Which of 13 crystals of space group Pmc2_1 has a maximum zone-centre phonon frequency without LO shift of 609 cm⁻¹, within 20 cm⁻¹? We calculate the maximum zone-centre phonon frequency without LO shift one candidate at a time with PET-OMAD-S in UPET. Each candidate's mean atomic mass is known beforehand and given below.

| candidate | mean atomic mass (u) |
|---|---|
| TaNbN2 | 75.5 |
| AlTlPN | 69.1 |
| PdRuGe2 | 88.2 |
| YNbSi2 | 59.5 |
| PdIrGe2 | 111.0 |
| TiPt2Si | 116.5 |
| PdPtGe2 | 111.7 |
| Pt2SiGe | 122.7 |
| SrTiSi2 | 47.9 |
| NbPt2Si3 | 94.6 |
| PtIrSi2 | 110.9 |
| WSnO5 | 54.6 |
| WSiGe | 94.9 |

The choice is guided by earlier results for crystals of space group Pmc2_1: where the mean atomic mass is higher, the maximum zone-centre phonon frequency without LO shift is mostly lower.

1. A first run on Pt2SiGe yields 381 cm⁻¹.
2. Since the result falls short, the next pick has a lower mean atomic mass: WSiGe at 94.9 u, yielding 435 cm⁻¹.
3. Below target, so we choose a lower mean atomic mass. TaNbN2 (75.5 u) gives 618 cm⁻¹.

Here the search ends, since this is the crystal that was looked for.